The aim is to find, among 13 crystals that contain oxygen, one with a maximum zone-centre phonon frequency without LO shift of 689.7 cm⁻¹ within 20.0 cm⁻¹. Candidates are calculated one at a time with SevenNet-l3i5 in SevenNet 0.13.0.

Values of mean nearest-neighbour distance from prior calculations are available for all candidates:

| candidate | structure | mean nearest-neighbour distance (Å) |
|---|---|---|
| LaScAu2O4 | C2/m | 2.096 |
| Sc2TaNbO8 | C2 | 1.952 |
| HfSi2SnO8 | I-4m2 | 1.722 |
| Ba2MnHgO4 | P4/mmm | 2.277 |
| BaSr2Ru3O9 | Cmmm | 2.156 |
| ZrGe2SnO6 | Pm | 1.965 |
| La3GaO | Pm-3m | 2.733 |
| TiV3O8 | C2/m | 1.933 |
| Hf2SiGeO8 | Imm2 | 1.876 |
| NbAlO2 | R-3m | 2.072 |
| Lu3TaO7 | Cmmm | 2.079 |
| CuSnO3 | R32 | 2.053 |
| Sr3NbInO7 | I4mm | 2.154 |

Previous calculations on crystals that contain oxygen show a tendency for the maximum zone-centre phonon frequency without LO shift to be lower when the mean nearest-neighbour distance is larger, and this informs the selection.

The calculation for BaSr2Ru3O9, the first candidate, gives a maximum zone-centre phonon frequency without LO shift of 564.3 cm⁻¹. This is too low, so a crystal with a smaller mean nearest-neighbour distance is taken next: ZrGe2SnO6, whose mean nearest-neighbour distance is 1.965 Å. It gives 702.5 cm⁻¹. This crystal fulfils the requirement. No further candidates are examined.